At which biaxial strain in the (0001) plane does Cd4As2S (P3m1) reach a mean nearest-neighbour distance of 2.5149 Å, within 0.0020 Å? I worked this out with PBEsol calculations in VASP. For the setting itself, the options are limited to -3, -2, -1 and 0 %.

The first run, at -3 %, gave 2.4962 Å.

With the current value too low, and given that stretching a crystal usually moves its atoms apart, the sensible next step was -2 %. It produced 2.5019 Å.

The last two runs, joined by a straight line, point to roughly +0.3 %. I used 0 %, the closest available, and it gave 2.5188 Å.

With the target between the values at -2 % and 0 %, the next setting was -1 %, which gave 2.5099 Å.

Neither of the adjacent settings -1 % and 0 % gets within the tolerance, although 2.5149 Å lies between what they give. The best of them is 0 %, with 2.5188 Å. By linear interpolation the target would be reached at about -0.4 %, which is not one of the available settings.